Among 12 single layers, one with an electron affinity of 4.407 eV, within 0.080 eV, is wanted. Calculations with r2SCAN in VASP treat one candidate at a time. A separate relaxation with PBE supplied the crystal structures. Previous calculations supply the band gap for all candidates. They are listed below.

<table>
<tr><th>candidate</th><th>band gap (eV)</th></tr>
<tr><td>TiBrN</td><td>0.91</td></tr>
<tr><td>In2TlI3</td><td>2.60</td></tr>
<tr><td>Si2AsP</td><td>2.08</td></tr>
<tr><td>ZrBrN</td><td>2.21</td></tr>
<tr><td>TlI</td><td>3.18</td></tr>
<tr><td>MoSeS</td><td>1.64</td></tr>
<tr><td>HfBrN</td><td>2.53</td></tr>
<tr><td>As2Se2S</td><td>2.17</td></tr>
<tr><td>GaSe</td><td>2.26</td></tr>
<tr><td>GaBiTe2Se</td><td>1.24</td></tr>
<tr><td>Bi2Te2S</td><td>1.20</td></tr>
<tr><td>WMoTe4</td><td>1.16</td></tr>
</table>

Among single layers, a larger band gap has in earlier results mostly gone together with a smaller electron affinity. The search draws on this tendency.

The first candidate is TlI. Its electron affinity comes out as 2.410 eV.

The result falls short of the target. We therefore turn to MoSeS, whose band gap of 1.64 eV is smaller. Its value is 4.172 eV.

A straight line through the last two results puts the target at a band gap of about 1.43 eV. Among the remaining candidates, GaBiTe2Se comes nearest with 1.24 eV, and it gives 4.363 eV.

With this result the target is met within the tolerance. This crystal is the answer, and the search took three runs.